# Screening crystals of space group R3 for a given formation energy

Which of 10 crystals of space group R3 has a formation energy of -0.58 eV/atom, within 0.10 eV/atom? We answer this by calculating the formation energy of one candidate after another with PBEsol in SIESTA 5.4.2.

The volume per atom of each candidate is known from earlier calculations and is listed below.

| candidate | volume per atom (Å³) |
|---|---|
| SrSiAs | 25.6 |
| SrSiP | 23.1 |
| ScFe2RuO6 | 10.4 |
| ScAl3O6 | 9.3 |
| MnFeBi2O6 | 11.6 |
| SrSiSb | 29.5 |
| GaCuSn2O6 | 11.6 |
| ZnCdSiGeO6 | 10.2 |
| YAl3O6 | 9.6 |
| Ti2RuBiO6 | 11.4 |

Earlier results for crystals of space group R3 link a larger volume per atom to a higher formation energy in most cases, and the candidates are chosen accordingly.

ScFe2RuO6 is calculated first and gives a formation energy of -1.84 eV/atom. Since the result falls short of the target, the next candidate has a larger volume per atom. This is SrSiP (23.1 Å³), which gives -0.55 eV/atom. The value for SrSiP, -0.55 eV/atom, meets the target of -0.58 eV/atom after two runs.